Locating a specified substitution energy among germanium-doped crystals

The search covers 11 germanium-doped crystals. Target: a substitution energy of 1.2 eV, tolerance 0.1 eV. Each candidate is calculated separately with PET-OMAD-S in UPET 0.3.1. Change in volume per atom for each candidate, from earlier calculations:

```
candidate,crystal structure,defect,change in volume (%)
AlGa2In3As6,P3m1,"Ge-doped, cell of 36 atoms",0.16
TiAlCu2,Heusler,"Ge-doped, cell of 32 atoms",-0.05
Al3Ni,Pmmm,"Ge-doped, cell of 32 atoms",0.28
BiSb3,R3m,"Ge-doped, cell of 28 atoms",-1.23
GaPd5As,P4/mmm,"Ge-doped, cell of 28 atoms",0.12
Al4BSbAs4,Cm,"Ge-doped, cell of 30 atoms",0.01
Al4AsP3,R3m,"Ge-doped, cell of 32 atoms",0.29
W2MoSi6,Fmmm,"Ge-doped, cell of 27 atoms",0.62
Al3SbAs2,Imm2,"Ge-doped, cell of 30 atoms",0.05
AlGa2Sb2As,P3m1,"Ge-doped, cell of 24 atoms",-1.84
SiC,zinc blende,"Ge-doped, cell of 32 atoms",0.88
```

The choice of candidate follows a trend seen in earlier results for germanium-doped crystals. There, a larger change in volume per atom mostly comes with a higher substitution energy. The first candidate is Ge-doped Al3SbAs2, with a substitution energy of 1.0 eV. The last value is too low. Moving to a larger change in volume per atom, the next candidate is Ge-doped Al4AsP3, with 0.29 %. It gives 1.7 eV. Joining the last two results by a straight line gives a change in volume per atom of roughly 0.12 % for the target. The closest candidate left is Ge-doped GaPd5As, with 0.12 %. It gives 0.6 eV. A straight line through the last two results places the target at a change in volume per atom of about 0.21 %. Of the remaining candidates, Ge-doped AlGa2In3As6 is nearest, at 0.16 %, and gives 1.2 eV. This is the crystal sought, and the search ends.